Search among crystals that contain magnesium for a set elastic constant C33

The aim is to find, among 11 crystals that contain magnesium, one with an elastic constant C33 of 88 GPa to within 4 GPa. Each candidate is calculated in turn with PBEsol in VASP. For each candidate, the mean nearest-neighbour distance is known from earlier calculations and is shown below.

| candidate | structure | mean nearest-neighbour distance (Å) |
|---|---|---|
| MgSe | R3m | 2.57 |
| LiMgAlF6 | P312 | 1.86 |
| MgZn2BeS4 | R3m | 2.25 |
| Mg3CdTeS3 | P3m1 | 2.50 |
| CaMgGe2O6 | R-3 | 1.94 |
| Mg6TeS5 | P3m1 | 2.47 |
| MgCdTe2 | P-4m2 | 2.79 |
| Mg2SeS | R3m | 2.48 |
| MgZnCd2Te4 | P3m1 | 2.74 |
| Mg3SeO6 | R-3 | 1.88 |
| Mg2Cd2HgS5 | R3m | 2.49 |

Among crystals that contain magnesium, a larger mean nearest-neighbour distance has mostly gone with a lower elastic constant C33 in earlier results, and the search uses this as a guide.

1. The calculation for MgZn2BeS4, the first candidate, yields an elastic constant C33 of 149 GPa.
2. The result exceeds the target. We move to a larger mean nearest-neighbour distance and take MgSe (2.57 Å), which yields 72 GPa.
3. A linear estimate from the last two results gives a mean nearest-neighbour distance of about 2.50 Å. The closest remaining candidate is Mg3CdTeS3, at 2.50 Å, which yields 77 GPa.
4. The result falls short of the target. We move to a smaller mean nearest-neighbour distance and take Mg6TeS5 (2.47 Å), which yields 86 GPa.

This crystal falls within the tolerance and is therefore the match. The search took four runs.